**The volume per atom of Te (P3_221) and the strain along [11-20] under uniaxial stress needed to hit the target**

I wanted to find the strain along [11-20] under uniaxial stress at which Te (P3_221) has a volume per atom of 31.787 Å³ (tolerance 0.020 Å³), so I ran SIESTA 5.4.2 with WC at several settings. Any run I do has to be at one of -1.6, -0.8, 0, +0.8 and +1.6 %, as no other settings are possible.

My first run, at 0 %, gave 31.827 Å³. The value so far was too high. Since stretching a crystal usually gives it more volume, I knew which side to go to, and the next run at −1.6 % gave 31.616 Å³. Since the runs at −1.6 % and 0 % bracket the target, I went to −0.8 % in between and got 31.726 Å³. I could not find a setting within the tolerance. The target, 31.787 Å³, lies between what I got for −0.8 % and for 0 %, which are next to each other in the list. 0 % is closer, with 31.827 Å³, and linear interpolation suggests the target would be reached near −0.32 %.